Which of 14 crystals that contain strontium had a maximum zone-centre phonon frequency without LO shift of 204.78 cm⁻¹, within 20.00 cm⁻¹? To find out, we calculated the maximum zone-centre phonon frequency without LO shift of one candidate at a time, using MACE-MPA-0 in MACE.

The volume per atom of each candidate was already known from earlier calculations. We listed these values in the table below.

```
candidate,structure,volume per atom (Å³)
SrHf2PbSe6,Amm2,27.5
Sr2PbO3,Immm,18.2
Sr2ZrSnO6,Pmm2,14.3
Sr3ZnO4,Cmmm,16.1
SrTiO3,R3m,12.4
SrHfSnPbO6,Pmmm,14.1
BaSrScSbO6,R3,13.9
Sr2TiOsS6,I4/m,21.0
BaSrZrTiO6,Pmmm,13.9
SrCaTiPbO6,I-4,13.3
BaSrHfSnO6,P4/mmm,14.4
SrGe6N8,Imm2,14.1
Sr2NbPbO6,I4/m,15.3
SrEu3O4,Pm-3m,16.8
```

Our choice was guided by earlier results for crystals that contain strontium. In those, a larger volume per atom had mostly come with a lower maximum zone-centre phonon frequency without LO shift. Our first calculation was for SrEu3O4, which gave 283.02 cm⁻¹. Since the value was too high, the next candidate needed a larger volume per atom. We took Sr2PbO3 (18.2 Å³), which gave 501.53 cm⁻¹. The result for Sr2PbO3 moved away from the target, against the rule of thumb. So the volume per atom was not all that mattered. We continued the search. We were above the target. Following the rule of thumb, we tried SrHf2PbSe6, whose volume per atom of 27.5 Å³ is larger. The result was 217.59 cm⁻¹. That was close enough, and we had found the crystal we were after.